Question: at which biaxial strain in the (110) plane does the minimum direct gap of Sr2ZrSnO6 (P4/m) reach 5.71 eV, within 0.01 eV? We answer this with HSE06@PBE calculations in GPAW. The crystal structures were relaxed beforehand with PBEsol. The list of possible settings is fixed: -1, -0.5, 0, +0.5 and +1 %. Runs at other settings are not possible.

We start at +0.5 %. The result is 5.65 eV.

The value is below the target. To find the direction, a second run is made at 0 %. The result is 5.71 eV. The result falls within the tolerance. The search is done, with two runs in total.